## Finding a set elastic constant C11 among crystals that contain vanadium

The question is which of 11 crystals that contain vanadium reaches an elastic constant C11 of 390 GPa, within 20 GPa. Each candidate is calculated in turn, with MACE-MPA-0 in MACE 0.3.16. The candidates and their formation energy, as known from earlier calculations, are as follows.

| candidate | structure | formation energy (eV/atom) |
|---|---|---|
| Hf2V2N3 | R3m | −1.252 |
| Ti2V2WC5 | R-3m | −0.561 |
| V5Mn5Si6 | P31m | −0.481 |
| TiVC2 | P4/mmm | −0.708 |
| VWN2 | P3m1 | −0.526 |
| NbV4N5 | R-3m | −1.016 |
| HfV2CN2 | P3m1 | −1.024 |
| V2GeSnC2 | P3m1 | 0.331 |
| VMnP | P4/nmm | −0.676 |
| VAl3 | I4/mmm | −0.265 |
| VCrMo2N4 | P-3m1 | −0.570 |

Earlier results for crystals that contain vanadium show a trend. Those with a higher formation energy mostly have a lower elastic constant C11. This guides the choice of candidates.

1. Start with VMnP. The run gives 196 GPa.
2. The result is too low. Next is a crystal with a lower formation energy: Hf2V2N3, with −1.252 eV/atom. It gives 390 GPa.

This is the crystal we were looking for. No further candidate is needed.